Which of the crystals that contain germanium has the wanted minimum optical phonon frequency

Out of 8 crystals that contain germanium, we want one whose minimum optical phonon frequency comes to 41 cm⁻¹, with a tolerance of 4 cm⁻¹. The minimum optical phonon frequency is computed with PET-OMat-S in UPET 0.3.1, one candidate after another.

From earlier calculations we already know the bulk modulus of every candidate. The values are collected here:

```
candidate    structure  bulk modulus (GPa)
Si3Ge5Sn2           C2               58.38
Si4GeC5            I-4              197.30
Ti4SiGe          P-6m2              133.65
Ge5SnN8             Pm              144.04
Ni3Si2Ge        P2_1/m              156.78
TiTaSiGe            Cm              141.63
TaW3Si7Ge           Cm              199.72
K2Hg3Ge2Te8         C2               11.79
```

Earlier results for crystals that contain germanium show that those with a higher bulk modulus mostly have a higher minimum optical phonon frequency. We use this to guide the choice.

First we calculate Ni3Si2Ge and get 107 cm⁻¹. We are above the target. The next crystal, Si3Ge5Sn2, has a lower bulk modulus (58.38 GPa) and gives 80 cm⁻¹. To bring the result down, we choose K2Hg3Ge2Te8, whose bulk modulus of 11.79 GPa is lower. Its result is 17 cm⁻¹. The search stops here with no hit. Judging from the results and the selection rule, the bulk modulus of the wanted crystal should lie between 11.79 GPa and 58.38 GPa, and no candidate left on the list has a bulk modulus in that window. For reference, the nearest value came from K2Hg3Ge2Te8: 17 cm⁻¹.